We look for the pressure that brings the lattice parameter c of InTl2I3 (Cmmm) to 3.983 Å, to within 0.008 Å, with LDA calculations run in GPAW. You can run the calculation at 0, 1.5, 3 and 4.5 GPa, but at no other setting.

The first run, at 0 GPa, gives 4.049 Å.

The value so far is too high. Since pressure usually shortens the lattice parameters, the next setting is 1.5 GPa, which gives 3.986 Å. The result is close enough to 3.983 Å, and the search ends here.